# Search over biaxial strain in the (0001) plane for a given density of BaAlGe (P-6m2)

The aim is to find the biaxial strain in the (0001) plane at which the density of BaAlGe (P-6m2) reaches 4.591 g/cm³, within 0.007 g/cm³. This is determined from PBE+D3(BJ) calculations in Quantum ESPRESSO 7.5. Results can be obtained for 0, +0.75, +1.5 and +2.25 %, and for no setting in between or beyond.

A first run at 0 % yields 4.735 g/cm³. The next run uses +0.75 % and gives 4.687 g/cm³. It was chosen because the value so far is too high and stretching a crystal usually lowers its density. A linear estimate based on the last two runs gives roughly +2.25 %. The next run uses +2.25 %, nearest to that, and yields 4.594 g/cm³. This is within the tolerance, and the search ends here.

Runs described in this section are collected below in the order they were carried out.

| strain (%) | density (g/cm³) |
|---|---|
| 0 | 4.735 |
| 0.75 | 4.687 |
| 2.25 | 4.594 |